The search covers 14 crystals of space group P2_1/m that contain sulfur, with a target density of 7.3 g/cm³ and a tolerance of 0.2 g/cm³. The density of one candidate at a time is calculated with PBEsol in GPAW 26.7.0.

The mean atomic mass of each candidate is already known and is listed below.

```json
[
  {"candidate": "AgBi2S3Br", "mean atomic mass (u)": 100.27},
  {"candidate": "InBiS3", "mean atomic mass (u)": 84.00},
  {"candidate": "Cs2HfS3", "mean atomic mass (u)": 90.08},
  {"candidate": "CsLuSeS", "mean atomic mass (u)": 104.73},
  {"candidate": "ZrHfS4", "mean atomic mass (u)": 66.33},
  {"candidate": "BaCSNCl", "mean atomic mass (u)": 46.17},
  {"candidate": "KHS", "mean atomic mass (u)": 24.06},
  {"candidate": "SnPbTeS", "mean atomic mass (u)": 121.39},
  {"candidate": "Sn2SeS", "mean atomic mass (u)": 87.11},
  {"candidate": "GaBiS3", "mean atomic mass (u)": 74.98},
  {"candidate": "AgAsSeS", "mean atomic mass (u)": 73.46},
  {"candidate": "Rb2Li2SeS", "mean atomic mass (u)": 49.31},
  {"candidate": "RbHS", "mean atomic mass (u)": 39.51},
  {"candidate": "NaHS", "mean atomic mass (u)": 18.69}
]
```

In earlier results for crystals of space group P2_1/m that contain sulfur, the density is mostly higher when the mean atomic mass is higher. This relation is used to select the next candidate.

For BaCSNCl, the first candidate, the density comes out as 3.4 g/cm³. Too low. Moving to a higher mean atomic mass, the next candidate is CsLuSeS (104.73 u), with a result of 6.1 g/cm³. Since the value falls short of the target, a crystal with a higher mean atomic mass is chosen next. This is SnPbTeS, at 121.39 u, which gives 7.2 g/cm³. The search ends here, since this crystal meets the target within the tolerance.